The hunt through crystals of four elements for a given volume per atom

The goal is a crystal with a volume per atom of 18.963 Å³, within 0.700 Å³, from a pool of 12 crystals of four elements. Calculations with AM05, run in VASP 6.6.1, check the candidates one by one.

The mean atomic mass of every candidate is already known and listed below.

| candidate | structure | mean atomic mass (u) |
|---|---|---|
| HfTiCN | P4/mmm | 63.09 |
| Sc2GaInN4 | Cmmm | 41.31 |
| AlInFe6C2 | Fm-3m | 50.09 |
| TaNbAsP | Cm | 94.94 |
| AgHgSI | Pmma | 116.86 |
| TaCr2WP4 | Amm2 | 74.08 |
| Ta2NbMoP4 | P3m1 | 84.33 |
| Al10Sb5As2P3 | Pm | 56.07 |
| AlCuAgPt | Pmmm | 98.37 |
| K2VAgSe4 | Fddd | 69.11 |
| TaNb2CN2 | Amm2 | 67.80 |
| Sr2NiCuSb2 | P-6m2 | 90.17 |

Within crystals of four elements, earlier results link a higher mean atomic mass to a larger volume per atom in most cases. That link steers the choice.

Calculated first, HfTiCN yields a volume per atom of 10.706 Å³. Since the result is too low, the search turns to Sr2NiCuSb2, whose mean atomic mass is higher at 90.17 u. Its result is 25.136 Å³. A straight-line estimate from the last two runs calls for a mean atomic mass of around 78.59 u. Next comes TaCr2WP4, the nearest remaining candidate at 74.08 u, which gives 13.344 Å³. If the last two results are joined by a straight line, the target falls at a mean atomic mass of roughly 81.75 u. Of the remaining crystals, Ta2NbMoP4 (84.33 u) is nearest, and it yields 15.050 Å³. Across four runs, the results and the guiding rule narrowed the likely mean atomic mass of the wanted crystal to between 84.33 u and 90.17 u. Yet the list of untried candidates holds none in that range. The search therefore closes with Ta2NbMoP4 as the closest result, at 15.050 Å³.